How the biaxial strain in the (001) plane controls the strain normal to the plane of Al2GaBP4 (Pm)

Our question concerns Al2GaBP4 (Pm): what biaxial strain in the (001) plane brings its strain normal to the plane to -1.06 %, give or take 0.20 %? To find out, we run MACE-MPA-0 calculations in MACE. For this task, the runs have been set up at -2, -1, +1 and +2 % and at no other settings.

As a starting point we take -1 %, and the result is 1.13 %.

Since the value is too high and a crystal that is stretched in a plane usually gets thinner across it, there is no need to test settings on the other side. The next run, at +1 %, produces -1.19 %. That is close enough to the target of -1.06 %, and the search stops after two runs.